**Strain along [100] under uniaxial stress needed to reach a target density in Cu3AuGe4 (P2/m)**

For Cu3AuGe4 (P2/m), the question is which strain along [100] under uniaxial stress gives a density of 8.72 g/cm³, within 0.01 g/cm³. Calculations with PBEsol, run in VASP 6.6.1, are used to answer it. Calculations are available only at the following settings: -3, -1.5, 0, +1.5 and +3 %.

The first run, at +1.5 %, gives 8.67 g/cm³.

Because stretching a crystal usually lowers its density, a result that is too low tells us which side to search on. The next run uses 0 % and gives 8.72 g/cm³. This is close enough to 8.72 g/cm³ to stop, after two runs in total.